The question here is at which thickness of a film with (010) faces the density of states near the Fermi level of MoSi2C3 (Imm2) reaches 0.15 states/eV per atom, within 0.01 states/eV per atom. I answered it with PBE calculations in Quantum ESPRESSO 7.5. The calculations can only be done at 4.8, 9.7, 14.5 and 19.3 Å.

A first run is made at 19.3 Å. It gives 0.39 states/eV per atom.

A value above the target at the end of the range leaves only one direction open. The run with 14.5 Å comes next and gives 0.38 states/eV per atom.

The result is closer to the target, but not close enough. I continued in the same direction to 9.7 Å. There the result is 0.35 states/eV per atom.

The direction of the last step was correct. It was just too small. A run further on, at 4.8 Å, gives 0.15 states/eV per atom.

The result matches 0.15 states/eV per atom within the tolerance. So the search stops after four runs.